Search among crystals of two elements for a given effective hole mass

This search covers 8 crystals of two elements, and the aim is an effective hole mass of 0.534 mₑ within 0.080 mₑ. Candidates are calculated one by one with optB88-vdW in CP2K.

Earlier calculations give the minimum direct gap of each candidate, as listed below.

| candidate | minimum direct gap (eV) |
|---|---|
| WSe2 (P6_3/mmc) | 1.44 |
| CaSe (rock salt) | 2.97 |
| CaH2 (Pnma) | 3.87 |
| Si11Ge (Pmm2) | 0.88 |
| BaH2 (Pnma) | 3.51 |
| SrH2 (Pnma) | 4.02 |
| SrF2 (fluorite) | 6.84 |
| CdSe (wurtzite) | 0.43 |

Earlier results for crystals of two elements show that those with a larger minimum direct gap mostly have a larger effective hole mass, and this guides the choice. A first calculation, for BaH2, yields an effective hole mass of 1.357 mₑ. This is too high, so a crystal with a smaller minimum direct gap is next: WSe2, with 1.44 eV. It gives 0.898 mₑ. Since the result is above the target, the next candidate has a smaller minimum direct gap. The choice is Si11Ge (0.88 eV), which gives 0.221 mₑ. After three runs, the screen ends without a match. Going by the results so far and the rule that guided the search, the wanted crystal should have a minimum direct gap between 0.88 eV and 1.44 eV, yet none of the untried candidates falls in that range. The closest result was that of Si11Ge, with 0.221 mₑ.